### Finding the strain along [11-20] under uniaxial stress that gives ZnCdTe2 (P3m1) a target band gap

We want to find the strain along [11-20] under uniaxial stress at which ZnCdTe2 (P3m1) has a band gap of 0.602 eV, to within 0.004 eV, using PBE in VASP. The settings open to us are -2.25, -1.5, -0.75 and 0 %, and no runs are possible in between.

The first run, at 0 %, gives 0.627 eV.

Since the extreme setting we began with gave a value that was too high, the search could only proceed in one direction. Running −0.75 % next gave 0.602 eV. That is close enough to the target of 0.602 eV, and no further runs are needed.